The aim was to find which of 11 crystals of space group P6_3/mmc that contain copper has a density of states near the Fermi level of 0.19 states/eV per atom to within 0.02 states/eV per atom. Candidates were calculated one after another with Quantum ESPRESSO at the PBEsol level.

Below, the volume per atom known from earlier calculations is tabulated for each of the candidates.

| candidate | volume per atom (Å³) |
|---|---|
| KCuP | 22.068 |
| InCu2 | 14.532 |
| BaCuP | 22.483 |
| GaCuSe2 | 22.289 |
| Cu3Ir | 12.084 |
| Cu3Ge | 12.187 |
| SrCuP | 20.032 |
| VCuO2 | 9.890 |
| Cu3Pd | 12.176 |
| Cu3Au | 12.755 |
| CuAu2 | 15.279 |

For crystals of space group P6_3/mmc that contain copper, earlier results indicate that the density of states near the Fermi level is mostly lower when the volume per atom is larger. This relation was applied in selecting the candidates.

The calculation for Cu3Ge, chosen as the first candidate, yielded 0.28 states/eV per atom.

The value being above the target, the next candidate was InCu2, which has a larger volume per atom (14.532 Å³). It gave 0.18 states/eV per atom.

This crystal matches the target of 0.19 states/eV per atom within the tolerance and was accordingly taken as the result of the search.